What we set out to find was the pressure that brought the volume per atom of Sn (I4_1/amd) to 24.9 Å³ within 0.1 Å³, using PBEsol calculations in GPAW. Only the settings 0, 1.5, 3 and 4.5 GPa are admissible for the calculations.

We opened with a run at 3 GPa. It returned 25.5 Å³. At this point the value was too high. We knew that pressure lowers the volume per atom, so we moved to 4.5 GPa, which gave 25.0 Å³. That landed within the tolerance, which ended the search.